We want the minimum direct gap of Ba2TiSnO6 (P4/mmm) to be 2.290 eV, give or take 0.004 eV. The setting we change is the strain along [100] under uniaxial stress. Each run is an r2SCAN+rVV10 calculation in VASP. Before these calculations, the structures had been relaxed with PBE. Only a fixed set of settings can be run: 0, +1, +2 and +3 %.

The first try is at 0 %, and it gives 2.377 eV. The first run sat at one end of the settings, and the value was too high. There is nowhere to go but the other way. So the next run uses +2 %, which gives 2.329 eV.

A straight line through the last two points meets the target at roughly +3.6 %. So we try +3 % next. The result is 2.288 eV. This is close enough to the target of 2.290 eV, and we stop after three runs.